Among 11 crystals of three elements, a crystal with a band gap of 0.9 eV is sought, with a tolerance of 0.1 eV. Each candidate is calculated in turn, using PBE+D3(BJ) in GPAW. The geometries used here come from an earlier relaxation with r2SCAN.

For all candidates, the mean atomic mass is known in advance. It is listed in the following table.

| candidate | structure | mean atomic mass (u) |
|---|---|---|
| Zn4Se3S | Cc | 66.3 |
| Cd2SeS | Cm | 84.0 |
| Cd5PbS6 | Cm | 80.1 |
| Cd2TeSe | P-3m1 | 107.8 |
| Sn2TeS3 | C2 | 76.9 |
| ZnCd3Se4 | Pc | 89.8 |
| BSbO4 | P3_121 | 32.8 |
| GaInTe3 | P6_3/mmc | 113.5 |
| Cu3AgI4 | P-43m | 100.8 |
| Mg2ZnO3 | C2/m | 27.0 |
| Cu4SnN4 | P-43m | 47.7 |

Among crystals of three elements, a higher mean atomic mass mostly goes with a smaller band gap, as earlier results show. The search uses this to choose the next candidate.

The first candidate, GaInTe3, gives 0.0 eV. A result that is too low calls for a lower mean atomic mass. The candidate ZnCd3Se4 has 89.8 u. It yields 0.7 eV. A straight line through the last two points indicates a mean atomic mass of about 83.0 u, and Cd2SeS, whose mean atomic mass of 84.0 u is the nearest among the rest, returns 0.8 eV. This value is within the tolerance. The search thus ends after three runs with this crystal.